There are 8 crystals that contain zirconium to choose from. The aim is a band gap of 0.44 eV, within 0.02 eV. Candidates are calculated one after the other with rev-vdW-DF2 in CP2K 2026.2. The geometries were not relaxed with the same method. They had been relaxed with r2SCAN+D3(BJ) in advance.

For every candidate, the mean atomic mass is already known. The table lists it.

```
candidate	structure	mean atomic mass (u)
ZrSn2Se2S4	P3m1	68.31
ZrHfTa2Se8	P2/m	105.28
ZrHfTe2Se2	P2/m	113.81
ZrHf2Se3S3	P3m1	86.81
Zr2HfSnS8	Cm	61.34
ZrSnSe3S	Pm	79.82
Zr2HfSnTe8	Cm	125.04
ZrHf3Se3S5	Cm	85.33
```

For crystals that contain zirconium, earlier results indicate that the mean atomic mass and the band gap tend to move in opposite directions. This informs which candidate to try.

1. A first calculation, for ZrSnSe3S, gives a band gap of 0.00 eV.
2. The result lies below the target. We therefore turn to a crystal with a lower mean atomic mass: Zr2HfSnS8, at 61.34 u. Its value is 0.63 eV.
3. A straight line through the last two results puts the target at a mean atomic mass of about 66.91 u. Of the remaining candidates, ZrSn2Se2S4 comes nearest, at 68.31 u. It gives 0.54 eV.

The search ends here without a match. The results so far, together with the rule that guided the search, place the wanted crystal at a mean atomic mass between 68.31 u and 79.82 u. None of the untried candidates lies in that range. The closest result was that of ZrSn2Se2S4, at 0.54 eV.